The target is an in-plane stress of 2.91 GPa for Sr2CaO3 (P-3m1), with a tolerance of 0.30 GPa. The biaxial strain in the (0001) plane is varied, and each setting is calculated with rigid-ion Morse in LAMMPS. Only the values -2.4, -1.2, +1.2 and +2.4 % can be sampled in the calculations.

The first run, at +1.2 %, gives 1.55 GPa.

The value so far is too low. We know that more stretching needs more tensile stress. The next run therefore used +2.4 %. It gave 2.95 GPa.

This is within the tolerance of the target. The search ends here.